### Picking from crystals of four elements by formation energy

Which of these 9 crystals of four elements reaches a formation energy of -0.7530 eV/atom within 0.0700 eV/atom? Running them in turn with PBEsol in GPAW.

The table lists the volume per atom for each candidate. These values come from earlier calculations.

```
candidate	structure	volume per atom (Å³)
MgCd2HgSe4	I-42m	27.8
YAgSO	Pmm2	17.8
Zr3Hf3C2N2	R3	14.3
Sr2FeSnO6	P4/mmm	12.3
Li3AlGa2O6	P31m	10.9
MgPbSeS	R3m	22.9
NbSi2BiO8	I-4m2	11.6
Fe6Si3Ge2Sn	P3m1	13.7
TaNb2Al7Co2	Cm	14.8
```

For crystals of four elements, a larger volume per atom mostly goes with a higher formation energy. That is from earlier results. We use it to pick the next candidate. Run 1 is TaNb2Al7Co2. Its formation energy comes out at -0.2392 eV/atom. Too high. Next comes NbSi2BiO8, whose volume per atom is smaller at 11.6 Å³. Its result is -2.3409 eV/atom. Too low a result points to a larger volume per atom, and Zr3Hf3C2N2, at 14.3 Å³, is calculated next, yielding -1.1421 eV/atom. Result: none. Wanted a crystal with a volume per atom between 14.3 Å³ and 14.8 Å³. This follows from the results so far and the rule that guided the search. No remaining candidate has a value there. Zr3Hf3C2N2 was nearest, at -1.1421 eV/atom.